The question is at which biaxial strain in the (10-10) plane the density of Si5PbC6 (P3m1) reaches 4.957 g/cm³, within 0.010 g/cm³, and PBEsol calculations in VASP 6.6.1 are used to find it. We can run the calculation at -1.6, -0.8, 0, +0.8 and +1.6 % and at no other setting.

Starting at 0 %, the calculation yields 5.055 g/cm³. Because stretching a crystal usually lowers its density, a result that is too high points toward +0.8 %. Running that setting gives 4.991 g/cm³.

Following a linear estimate based on the last two runs, the target lies near +1.22 %. The nearest available choice, +1.6 %, gives 4.927 g/cm³. Both +0.8 % and +1.6 % were run, and the target of 4.957 g/cm³ sits between their results, but neither is close enough to count. Of the two, +1.6 % is closer at 4.927 g/cm³. Drawing a straight line between the two results gives an estimate of about +1.22 %.